Here, 9 films that contain indium are candidates, and the task is to find one whose ionisation energy is 5.456 eV, within 0.030 eV. Ionisation energy is calculated for each in turn with r2SCAN in VASP. PBE was used beforehand to relax the crystal structures.

The table below lists the band gap of each candidate, taken from earlier calculations.

| candidate | crystal structure | film | band gap (eV) |
|---|---|---|---|
| AlGa2InP4(010) | Cm | 9.9 Å | 1.806 |
| Al4InSb5(11-20) | R3m | 4.5 Å | 1.631 |
| GaInSb2(11-20) | P3m1 | 9.1 Å | 1.131 |
| Al2InSb3(11-20) | P3m1 | 9.0 Å | 1.062 |
| InP(110) | zinc blende | 6.3 Å | 0.959 |
| La2YSc2InN6(010) | – | 7 Å, La at the surface | 0.625 |
| In2SbP(110) | – | 9 Å, P at the surface | 0.664 |
| InAlN2(11-20) | P3m1 | 8.3 Å | 1.280 |
| LiInTe2(110) | I-42d | 9.2 Å | 2.031 |

In earlier results for films that contain indium, crystals with a larger band gap mostly show a higher ionisation energy, and the candidates are chosen accordingly.

Al2InSb3(11-20) is the first candidate. Its ionisation energy is 5.013 eV. Too low. Next comes InAlN2(11-20), whose band gap is larger at 1.280 eV, and it gives 5.439 eV. The search is complete, since this crystal's result is within the tolerance.